**Searching crystals that contain aluminium for a target maximum zone-centre phonon frequency without LO shift**

Which of 14 crystals that contain aluminium has a maximum zone-centre phonon frequency without LO shift of 489 cm⁻¹, within 20 cm⁻¹? The maximum zone-centre phonon frequency without LO shift is calculated with PET-OMat-S in UPET, one candidate at a time. Before the search, the mean nearest-neighbour distance of each candidate is known from previous calculations, as listed below.

```json
[
  {"candidate": "LiAlGe (I4_1md)", "mean nearest-neighbour distance (Å)": 2.631},
  {"candidate": "AlNi2Ru (Heusler)", "mean nearest-neighbour distance (Å)": 2.524},
  {"candidate": "Al6CuPt (P4/mmm)", "mean nearest-neighbour distance (Å)": 2.744},
  {"candidate": "TaAl10Co (R-3)", "mean nearest-neighbour distance (Å)": 2.706},
  {"candidate": "Sc4Al3N7 (Cm)", "mean nearest-neighbour distance (Å)": 2.087},
  {"candidate": "Al6CoAg4Pt (P4/mmm)", "mean nearest-neighbour distance (Å)": 2.702},
  {"candidate": "Al2Ir (antifluorite)", "mean nearest-neighbour distance (Å)": 2.553},
  {"candidate": "LuHfNbAl (Pmm2)", "mean nearest-neighbour distance (Å)": 3.013},
  {"candidate": "Al4Ga4AsN7 (Cm)", "mean nearest-neighbour distance (Å)": 1.943},
  {"candidate": "MgAl2GeC (P3m1)", "mean nearest-neighbour distance (Å)": 2.295},
  {"candidate": "AlCoAgPt (F-43m)", "mean nearest-neighbour distance (Å)": 2.658},
  {"candidate": "Al2Co2Cu (R-3m)", "mean nearest-neighbour distance (Å)": 2.456},
  {"candidate": "LaAl3Ni (I4mm)", "mean nearest-neighbour distance (Å)": 2.561},
  {"candidate": "TiNbAl2Co4 (P-4m2)", "mean nearest-neighbour distance (Å)": 2.517}
]
```

Earlier results for crystals that contain aluminium show that those with a larger mean nearest-neighbour distance mostly have a lower maximum zone-centre phonon frequency without LO shift. This guides the choice of the next candidate. Starting with TaAl10Co, the maximum zone-centre phonon frequency without LO shift comes out as 392 cm⁻¹. The value falls short of the target. A crystal with a smaller mean nearest-neighbour distance is next, Al2Ir with 2.553 Å, and it gives 307 cm⁻¹. For Al2Ir, the result lies further from the target than before. This shows that the mean nearest-neighbour distance does not determine everything. Since the value is too low, the next candidate should have a smaller mean nearest-neighbour distance. We chose MgAl2GeC, with 2.295 Å, and found 495 cm⁻¹. This crystal is the one sought, and the search ends.